**On the choice of pressure that gives NaYF4 (R-3m) a desired density**

We ask what pressure brings the density of NaYF4 (R-3m) to 4.468 g/cm³, allowing a deviation of 0.020 g/cm³. The answer is sought through calculations with LDA in GPAW 26.7.0. It should be kept in mind that the available settings are restricted to 0, 2.5, 5 and 7.5 GPa, and no calculation can be performed between or beyond them.

At 0 GPa, the starting point, the result is 4.059 g/cm³. It is known that pressure raises the density. With the current value too low, this fixes the side on which the search must continue, and the run with 5 GPa returned 4.341 g/cm³. A straight line through the last two runs reaches the target at about 7.3 GPa. The nearest available setting is 7.5 GPa, which gives 4.457 g/cm³. This meets the target 4.468 g/cm³ within the tolerance, which concludes the search after three runs.